The question is which of 12 crystals that contain yttrium has an effective hole mass of 0.613 mₑ, within 0.050 mₑ. The effective hole mass is calculated one candidate at a time with LDA in VASP 6.6.1. Earlier calculations provide one band gap per candidate. The table lists these values.

```
candidate,structure,band gap (eV)
YAgSe2,P3m1,1.46
Y2Sc4InN7,Cm,0.40
YGaInN3,Cm,1.79
YInN2,I4_1/amd,1.41
YAlGaN3,P3m1,0.87
YTi2NbO8,I-4,2.46
LiY3TeSeS3,P-6,1.43
Y2ScGaN4,Pm,1.57
Y6AlGaN8,C2/m,0.38
Y2InN3,P-3m1,0.55
Lu2YGaO6,P-6m2,2.97
YScIn2N4,P4mm,0.43
```

Within crystals that contain yttrium, the band gaps and effective hole masses from earlier results mostly rise together. A larger band gap thus points to a larger effective hole mass. This guides which candidate is tried next.

The search begins with Y2Sc4InN7, which gives an effective hole mass of 0.517 mₑ. Too low, so we move to a larger band gap. The candidate is Y2InN3, at 0.55 eV. The calculation yields 0.438 mₑ. For Y2InN3, the result went the wrong way. The band gap alone does not determine the outcome. We are below the target and move to a larger band gap: YAlGaN3, at 0.87 eV, yields 0.582 mₑ. This matches the target of 0.613 mₑ within the tolerance. It is the crystal that was sought.